### Finding the share of Zn replaced by Cd that gives ZnSe (P6_222) a target density

Which share of Zn replaced by Cd brings the density of ZnSe (P6_222) to 6.00 g/cm³, give or take 0.01 g/cm³? The answer comes from PET-OMat-S calculations in UPET. No values are stored for settings other than 0, 33.3, 66.7, 83.3 and 100 %.

The search opens with a run at 0 %, which gives 5.64 g/cm³. With the first run at an extreme setting and a result below the target, there is no room to go further out. The search continues with 33.3 % and obtains 5.79 g/cm³. Following a straight line through the last two points, the target should be reached near 80 %. At 83.3 %, the closest available setting, the result is 5.96 g/cm³. A straight line through the last two runs reaches the target at about 95 %. The nearest available setting is 100 %, which gives 5.99 g/cm³. That result is close enough to 6.00 g/cm³, and the search stops after four runs.